**Selecting one of the crystals of four elements by its volume per atom**

This experiment searches 12 crystals of four elements for a volume per atom of 11.2 Å³, with a tolerance of 0.5 Å³. The volume per atom of each candidate is obtained separately with r2SCAN in GPAW.

For each candidate the mean atomic mass is known in advance. The table gives these values.

| candidate | mean atomic mass (u) |
|---|---|
| Sr2TaInO6 (Fm-3m) | 56.7 |
| Al4In2As3P3 (Cm) | 54.6 |
| Ti2V2Si3Ge (Pm) | 44.3 |
| Hf2Ti2NbC5 (Imm2) | 60.6 |
| Al2GaBN4 (Pmm2) | 23.8 |
| NiCu2Ag3Sn2 (Pmm2) | 93.4 |
| Mg3Zn3Al4N8 (C2) | 27.2 |
| V2Mo2Si5Ge3 (Amm2) | 54.3 |
| HfNbPb2O6 (Fm-3m) | 78.2 |
| Ga3AgAs2Te2 (P-4m2) | 90.3 |
| Ti3ZnCdO8 (R3m) | 34.6 |
| K2InAgF6 (Fm-3m) | 41.5 |

Earlier results for crystals of four elements show that those with a higher mean atomic mass mostly have a larger volume per atom. This guides the choice of candidates.

1. Candidate 1: Sr2TaInO6. Result: 13.7 Å³.
2. The result exceeds the target. The next candidate therefore has a lower mean atomic mass: Ti2V2Si3Ge (44.3 u), which gives 14.3 Å³.
3. Ti2V2Si3Ge does not follow the working rule: its result lies further from the target. The mean atomic mass cannot be the whole story, so the search proceeds. Since the value lies above the target, Mg3Zn3Al4N8 is chosen for its lower mean atomic mass of 27.2 u. Its result is 11.2 Å³.

This crystal meets the target of 11.2 Å³, which concludes the search after three runs.